Here the question is which of 8 films that contain zirconium reaches a band gap of 0.565 eV, within 0.040 eV. The candidates are calculated with PBEsol in VASP, one at a time.

Earlier calculations already give the mean nearest-neighbour distance of each candidate, as listed in the table below.

| candidate | crystal structure | film | mean nearest-neighbour distance (Å) |
|---|---|---|---|
| MgZr(11-20) | R-3m | 9.1 Å | 2.947 |
| ZrHfSe4(100) | I-4m2 | 10.5 Å | 2.540 |
| MgZrGaRu(110) | F-43m | 6.8 Å | 2.702 |
| ZrHgS3(11-20) | R-3c | 9.9 Å | 2.407 |
| MgZrSb2(11-20) | R-3m | 6.0 Å | 2.868 |
| Zr3CN(0001) | R-3 | 10.5 Å | 2.190 |
| Zr4As4C(100) | I4/mmm | 4.6 Å | 2.416 |
| ZrZnO3(11-20) | R3c | 10.6 Å | 1.969 |

The choice is guided by earlier results for films that contain zirconium. In these, a larger mean nearest-neighbour distance mostly comes with a smaller band gap.

The first candidate is MgZr(11-20), with a band gap of 0.000 eV.

That is too low, so the next candidate should have a smaller mean nearest-neighbour distance: MgZrGaRu(110), at 2.702 Å. It gives 0.000 eV.

Below the target: a smaller mean nearest-neighbour distance is needed, and ZrHfSe4(100), at 2.540 Å, gives 0.471 eV.

A straight line through the last two results puts the target at a mean nearest-neighbour distance of about 2.508 Å. Of the remaining candidates, Zr4As4C(100) comes nearest, with 2.416 Å, and gives 0.568 eV.

That is close enough to 0.565 eV, and the search ends with this crystal.